We ask which of 9 crystals that contain aluminium has an effective electron mass of 0.198 mₑ, within 0.020 mₑ. The effective electron mass is calculated with PBEsol in the unnamed code, one candidate at a time. Each candidate's band gap is known from earlier calculations. These values are shown below.

```
candidate            band gap (eV)
RbKAl2Cl8 (Cmmm)              3.63
Sc2AlIn3N6 (Cm)               1.24
Al2Cu2S3O (Pm)                0.68
LaY2AlO6 (P3m1)               3.19
AlGaIn2O6 (P-6m2)             1.80
Al4GaAs5 (R3m)                1.23
Y3AlN4 (Pm)                   1.73
Al3Ga2In3As2P6 (P1)           1.06
AlGa4As2P3 (R3m)              1.10
```

Among crystals that contain aluminium, a larger band gap has mostly gone together with a larger effective electron mass in earlier results, and the search makes use of this. Starting with AlGa4As2P3, we obtain an effective electron mass of 0.101 mₑ. Being below the target, this result leads us to Y3AlN4, which has a larger band gap of 1.73 eV. The calculation returns 0.342 mₑ. From a linear estimate based on the last two results, the target should lie at a band gap near 1.35 eV. The nearest remaining candidate, Sc2AlIn3N6 at 1.24 eV, gives 0.192 mₑ. The search thus ends with this crystal, which matches the target of 0.198 mₑ within the tolerance. In total it took three runs.